The aim here is to find the biaxial strain in the (110) plane at which the volume per atom of TaNbRu2 (P4mm) equals 16.63 Å³ to within 0.02 Å³. The calculations use PET-OMat-S as implemented in UPET. Calculations are available only at 0, +1.5, +3 and +4.5 %.

The initial run is made at +3 % and gives 16.51 Å³. It is known that stretching a crystal usually gives it more volume. Given a result that is too low, the search continued with +4.5 %, which gave 16.63 Å³. This lies within the tolerance, and the search ends after two runs.